The question is at which strain along [0001] under uniaxial stress the isotopically pure lattice thermal conductivity at 300 K of SiC (wurtzite) reaches 527 W/(m K), within 8 W/(m K). Calculations with PET-MAD-S 1.6 in UPET 0.3.1 answer it. Calculations are available only at -2.4, -1.2, 0, +1.2 and +2.4 %.

The initial run at 0 % yields 511 W/(m K). The value is too low, but one run cannot show the direction. A second run at +2.4 % gives 439 W/(m K). Since the last step went the wrong way, the search turns to -2.4 %, which gives 600 W/(m K). The results at -2.4 % and 0 % bracket the target. A run at -1.2 %, between the two, gives 553 W/(m K). The search ends without a match. The settings -1.2 % and 0 % are neighbours whose results bracket the target of 527 W/(m K), though both miss the tolerance. The closest result is that of 0 %, at 511 W/(m K), and a linear estimate puts the target at about -0.5 %.